The task: find, among 11 crystals of three elements, a crystal whose density equals 5.526 g/cm³ to within 0.200 g/cm³. LDA calculations in GPAW 26.7.0 handle one candidate at a time. Each candidate comes with a known mean atomic mass, listed below.

```
candidate          mean atomic mass (u)
TiSiC2 (P6_3mc)                    25.0
Al4Co3Os (Im-3m)                   59.4
InAlN2 (Cm)                        42.5
YMnO3 (P6_3/mmc)                   38.4
HfCo2Ge (P4/mmm)                   92.2
Ag2HgI4 (P-42m)                   132.0
TiGe3O8 (Imm2)                     32.8
CoNiC2 (P4/mmm)                    35.4
CaNi2Ge2 (I4/mmm)                  60.5
Cu3Ag3Sb2 (Pmm2)                   94.7
TaPbSe2 (P-6m2)                   136.5
```

Among crystals of three elements, a higher mean atomic mass mostly goes with a higher density, according to earlier results. This guides our choice of candidates.

The search begins with TiSiC2 and obtains 3.668 g/cm³. The result falls short of the target. Next comes Al4Co3Os, whose mean atomic mass is higher at 59.4 u, and it yields 8.458 g/cm³. Fitting a straight line to the last two results places the target at a mean atomic mass of about 38.3 u. YMnO3, at 38.4 u, is the closest of those left, and its result is 5.381 g/cm³. This meets the target 5.526 g/cm³, so this crystal is the one we look for. The search ends after three runs.